**Determination of the biaxial strain in the (100) plane at which AlGa7As8 (Cm) attains a specified minimum direct gap**

The question considered is which biaxial strain in the (100) plane brings the minimum direct gap of AlGa7As8 (Cm) to 0.15 eV, with a tolerance of 0.01 eV. It is answered by PBE calculations in GPAW. Calculations are available only at the following settings: -2, -1, 0 and +1 %.

The run at 0 %, the first of the series, gives 0.31 eV.

The value is too high, and a single point does not indicate the direction of change. A second run at -2 % gives 0.44 eV.

The direction of the last step was wrong, so +1 % is tried next, with a result of 0.15 eV.

The search therefore ends, having required three runs in total.